## Screening crystals that contain germanium for a given maximum zone-centre phonon frequency without LO shift

Which of 12 crystals that contain germanium has a maximum zone-centre phonon frequency without LO shift of 274.8 cm⁻¹, within 20.0 cm⁻¹? The maximum zone-centre phonon frequency without LO shift is calculated with PBEsol in GPAW, one candidate at a time. Previous calculations provide the following volume per atom for the candidates.

```
candidate     structure  volume per atom (Å³)
Ge3Sn             P-3m1                  25.7
Ru4SiGe3             R3                  13.8
SrAlGe            P-6m2                  24.9
Sc3GeSn           Pm-3m                  24.3
Si3Ge5             Pmm2                  21.8
Ti3AlGe           Pm-3m                  19.8
SrAuGe3            I4mm                  21.3
CsNaGeH6          F-43m                  15.2
Mg2GeO4           P-3m1                  11.1
CoSiGe     half-Heusler                  13.6
WGeO4              Cmmm                  10.3
MgGeN2             R-3m                   9.5
```

The choice of the next candidate follows a trend from earlier results for crystals that contain germanium: where the volume per atom is larger, the maximum zone-centre phonon frequency without LO shift is mostly lower.

The calculation for Si3Ge5 comes first and yields 461.4 cm⁻¹.

The result exceeds the target. Next comes SrAlGe, whose volume per atom is larger at 24.9 Å³. Result: 356.8 cm⁻¹.

This is too high, so the next candidate has a larger volume per atom: Ge3Sn, with 25.7 Å³. It gives 273.1 cm⁻¹.

This matches 274.8 cm⁻¹ within the tolerance. The search ends here.